Using MACE-MPA-0 in MACE, the maximum zone-centre phonon frequency without LO shift of 12 crystals of space group Cmmm is calculated one candidate at a time until one lies within 20.00 cm⁻¹ of 374.32 cm⁻¹.

Earlier calculations give the mean nearest-neighbour distance for every candidate, as shown in the following table.

```
candidate	mean nearest-neighbour distance (Å)
Ba2CaNb3O9	2.213
GaFe5	2.488
TiTa5C6	2.215
MgAl3	2.892
TaAsS4	2.438
TaSbO4	2.053
Fe9NiSn2	2.572
GeTeO4	1.974
HfNb2Pb3O9	2.229
Fe5Pt2Os	2.630
MgNb2O6	1.979
HfSn2Pb3O9	2.201
```

Earlier results for crystals of space group Cmmm show that those with a larger mean nearest-neighbour distance mostly have a lower maximum zone-centre phonon frequency without LO shift. This trend guides the choice of candidates. We start with Ba2CaNb3O9, which gives 572.87 cm⁻¹. Being above the target, this calls for a larger mean nearest-neighbour distance. GaFe5, at 2.488 Å, gives 280.15 cm⁻¹. Joining the last two results by a straight line gives about 2.400 Å as the mean nearest-neighbour distance for the target. TaAsS4, with 2.438 Å, is nearest among those left and gives 361.07 cm⁻¹. With a result inside the tolerance, this is the crystal sought, found after three runs.